For Li4NbO4 (I4/m), the biaxial strain in the (001) plane is sought at which the volume per atom comes to 10.705 Å³, with a tolerance of 0.010 Å³. Each run uses PET-OMAD-S as implemented in UPET. The available runs are restricted to the settings 0, +0.5, +1 and +1.5 %.

The search starts at 0 %, where the result is 10.564 Å³. The last value was too low. Because stretching a crystal usually gives it more volume, the search continued at +0.5 %, where the value is 10.642 Å³. From the last two runs, a linear estimate puts the target at approximately +0.90 %. The next run is therefore at +1 %, the nearest setting available, and gives 10.708 Å³. The value is within the tolerance of the target, so the search stops here, after three runs in total.